Calculations with PBEsol in Quantum ESPRESSO were used to determine at which biaxial strain in the (0001) plane the net spin moment per atom of V3Mn3Sn2 (P-6m2) comes to 0.38 μB, within 0.01 μB. Runs are available at -0.8, 0, +0.8 and +1.6 % and at no other settings, which means the setting in question can only be one of these.

The first run, at 0 %, gives 0.46 μB. Since the value is too high and one run cannot indicate the direction, a second calculation is carried out at −0.8 %, with a result of 0.49 μB. Drawing a straight line through the two most recent points puts the target at roughly +2.13 %, and the run at +1.6 %, the nearest available setting, yields 0.33 μB. From a straight line through the last two runs, the target should be reached at about +0.85 %. The next run is therefore made at +0.8 %, the nearest setting available, and gives 0.38 μB. Since the value is within the tolerance, the search ends at this run, having used four runs in total.